To identify, among 9 crystals of the CsCl type, a crystal with a band gap of 4.39 eV to within 0.20 eV, PBE+D3(BJ) calculations in VASP are carried out for one candidate after another. The volume per atom of every candidate is already known from previous calculations. The values are as follows.

```
candidate  volume per atom (Å³)
ZnAu                       15.5
RuSi                       12.3
SnSe                       24.0
KI                         38.0
TlCl                       30.1
NaH                        12.2
AlFe                       11.4
RbBr                       34.7
CsCl                       35.0
```

Which candidate to try is decided with reference to crystals of the CsCl type, for which earlier work shows that a larger volume per atom is mostly accompanied by a larger band gap. Starting with RuSi, one obtains a band gap of 0.00 eV. This is too low, so a crystal with a larger volume per atom is taken next: CsCl, whose volume per atom is 35.0 Å³. It gives 5.26 eV. The two most recent results, taken as lying on a straight line, indicate a volume per atom of approximately 31.2 Å³. TlCl, with 30.1 Å³, is closest to this and yields 2.24 eV. Of the candidates not yet calculated, RbBr, with a volume per atom of 34.7 Å³, lies nearest to the linear estimate of 33.6 Å³. It gives 4.13 eV. After four runs, the search ends without a match. The rule that guided it, together with the values obtained, points to a volume per atom between 34.7 Å³ and 35.0 Å³ for a target of 4.39 eV, but no candidate left untried lies in that range. Of the crystals computed, RbBr came closest, with 4.13 eV.